Among 10 crystals that contain titanium, we look for a formation energy of −1.4682 eV/atom, within 0.0800 eV/atom, by computing one candidate at a time with PBEsol in VASP. The table below gives the volume per atom of every candidate from earlier calculations.

| candidate | structure | volume per atom (Å³) |
|---|---|---|
| Ti4H7F | P-43m | 7.567 |
| SrTi2SnO6 | Fm-3m | 11.855 |
| Rb2Ti2Cu2PN3 | Fmm2 | 18.277 |
| HfTiPb2O6 | Imm2 | 13.112 |
| ZrTiS4 | I-4 | 26.200 |
| Ti3O | P312 | 13.211 |
| Ti2VWO8 | C222 | 11.371 |
| TiTa2Si2 | P4/mbm | 15.171 |
| TiNiPt | Imm2 | 13.480 |
| TiNbSi2 | Immm | 14.838 |

For crystals that contain titanium, a larger volume per atom mostly goes with a higher formation energy in earlier results. We use this trend to choose the next candidate.

Our first calculation, for TiNbSi2, gives −0.5364 eV/atom.

A smaller volume per atom should lower the result, so we calculate Ti2VWO8, with 11.371 Å³, and find −2.6488 eV/atom.

From a straight line through the two most recent results, the target corresponds to a volume per atom of about 13.309 Å³. The closest remaining crystal is Ti3O (13.211 Å³), with a result of −1.4918 eV/atom.

This crystal fulfils the criterion, which concludes the search.